Using PBE in GPAW, we look for the biaxial strain in the (010) plane that brings the volume per atom of VW2MoSi8 (P2/m) to 13.483 Å³, within 0.050 Å³. Calculations are available at -2, -1, 0, +1 and +2 % and at no other settings.

A first calculation at −1 % yields 13.278 Å³. At this point the value is too low. It is known that stretching a crystal usually gives it more volume, so the search moves to 0 %. The result there is 13.505 Å³. Since this is close enough to 13.483 Å³, the search is complete.